Using PBEsol in the unnamed code, we look for the share of La replaced by Lu at which La2Zr2O7 (Fd-3m) has an effective electron mass of 0.674 mₑ, give or take 0.020 mₑ. The settings we can compute are limited to 25, 50, 75 and 100 %.

At 50 %, the first run gives 0.634 mₑ. We are below the target but do not yet know which way to go, so we also run at 100 %. That gives 0.546 mₑ.

Drawing a straight line through the last two results puts the target at about 27 %. We run at 25 %, the closest setting available, and get 0.719 mₑ. This one does not resolve. The target, 0.674 mₑ, falls between the results for the neighbouring settings 25 % and 50 %, and both are outside the tolerance. 50 % is the closer of the two, giving 0.634 mₑ. A straight-line estimate places the target at about 38 %.

To keep things easy to follow, all runs are collected below in the order they were done.

| share replaced (%) | electron mass (mₑ) |
|---|---|
| 50 | 0.634 |
| 100 | 0.546 |
| 25 | 0.719 |